# Looking for the right minimum direct gap among crystals that contain carbon

There are 11 crystals that contain carbon to choose from, and the target is a minimum direct gap of 3.5 eV, within 0.1 eV. Each candidate gets its own rVV10 calculation in the unnamed plane-wave code.

Previous calculations supply the formation energy for all of the candidates, collected here.

```
candidate        formation energy (eV/atom)
AsH5C4SO4 (P-1)                       −0.43
Se2C (R-3c)                            0.67
CS2 (R-3c)                             0.14
CO2 (R-3c)                            −1.44
H8C9S (P2_1/c)                        −0.11
H3C4S2NO (P-1)                        −0.22
PH5C4SO4 (P-1)                        −0.45
H8SeC9 (P2_1/c)                       −0.07
H3Se2C4NO (P-1)                       −0.10
Te2C (R-3c)                            1.09
H5C4SNO4 (P-1)                        −0.53
```

Earlier results for crystals that contain carbon show that those with a higher formation energy mostly have a smaller minimum direct gap, which helps guide the choice. To begin, H8SeC9 is calculated. Its minimum direct gap is 2.4 eV. To bring the value up, a crystal with a lower formation energy is chosen: PH5C4SO4, at −0.45 eV/atom. It gives 2.6 eV. Since the value is below the target, H5C4SNO4 follows, its formation energy of −0.53 eV/atom being lower. It returns 3.5 eV. That matches the target of 3.5 eV, so this crystal is the one sought.